# A search of films with (11-20) faces for a given ionisation energy

The question to be answered is which of 12 films with (11-20) faces has an ionisation energy of 5.657 eV, within 0.050 eV. The ionisation energy is calculated for one candidate at a time with LDA in VASP. Prior to these calculations, each crystal structure was relaxed with PBE. For each candidate, the band gap has been calculated previously. These values are collected in the table.

| candidate | crystal structure | film | band gap (eV) |
|---|---|---|---|
| GeTe(11-20) | R3m | 16.9 Å | 0.635 |
| Sr2H3I(11-20) | P-3m1 | 4.2 Å | 2.851 |
| Pb2SeS(11-20) | R-3m | 4.3 Å | 1.554 |
| TiSi3C4(11-20) | P3m1 | 7.8 Å | 0.746 |
| CaMg2Bi2(11-20) | – | 10 Å, Bi at the surface | 0.603 |
| Cd3SeS2(11-20) | P3m1 | 4.3 Å | 1.918 |
| Al3GaInAs5(11-20) | R3m | 4.1 Å | 1.739 |
| HgCdSe2(11-20) | P3m1 | 4.4 Å | 1.630 |
| SiGe2Sn(11-20) | R3m | 8.4 Å, H-capped | 0.842 |
| AlIn2As3(11-20) | P3m1 | 4.3 Å | 1.589 |
| Si2GeSn(11-20) | P3m1 | 4.1 Å, H-capped | 2.618 |
| SiPb(11-20) | wurtzite | 8.8 Å | 0.284 |

Earlier results for films with (11-20) faces show that those with a larger band gap mostly have a higher ionisation energy. This is used to guide the choice of the next candidate. A first calculation is made for TiSi3C4(11-20), giving 4.963 eV. A value below the target calls for a crystal with a larger band gap. The choice falls on Al3GaInAs5(11-20) (1.739 eV), which yields 5.650 eV. This crystal meets the target within the tolerance, and no further candidates are examined after two runs.